Calculations with PBEsol in GPAW show at which pressure the volume per atom of SiO2 (rutile) comes to 7.73 Å³, within 0.01 Å³. Only the settings 0, 3, 6, 9 and 12 GPa are available for runs.

The first run, at 3 GPa, gives 7.87 Å³. The current result is too high. Because pressure lowers the volume per atom, the search turned to 6 GPa, which gave 7.80 Å³. A linear estimate from the last two runs points to about 9.0 GPa. We run the closest setting, 9 GPa, and get 7.73 Å³. This is within the tolerance, and the search ends.